**Screening crystals that contain lead for a specified minimum direct gap**

A crystal with a minimum direct gap of 2.29 eV, within 0.06 eV, was sought among 10 crystals that contain lead. The minimum direct gap was calculated for one candidate after another with LDA in GPAW 26.7.0. The crystal structures had been relaxed with rVV10 before these calculations were made. Below, each candidate is given with its mean atomic mass, which was known in advance.

| candidate | structure | mean atomic mass (u) |
|---|---|---|
| PbH9C3I | P2_1/m | 27 |
| YPbAsI2 | P-6m2 | 125 |
| PbO | P4/nmm | 112 |
| ScPbAsI2 | P-6m2 | 116 |
| PbBr2 | P6_3mc | 122 |
| TiSnPb2O6 | P4mm | 68 |
| LuPbAsI2 | P-6m2 | 142 |
| PbBr2 | R-3m | 122 |
| CdPbTe2 | P6_3mc | 144 |
| Pb4TeSeS2 | Pm | 137 |

For crystals that contain lead, a higher mean atomic mass has been found in earlier results to go mostly with a smaller minimum direct gap. The choice was guided by this.

The search was started with PbBr2 (P6_3mc), which gave 2.22 eV. Too low, so the search moved to a lower mean atomic mass, choosing ScPbAsI2 at 116 u. It gave 0.89 eV. Against the rule of thumb, ScPbAsI2 took the result further from the target. Evidently the mean atomic mass is not the only thing that matters, and the search went on. To bring the result up, TiSnPb2O6 was taken next, as its mean atomic mass of 68 u is lower. It gave 2.23 eV. This lies within the tolerance, and the search was stopped after three runs, with this crystal as the result.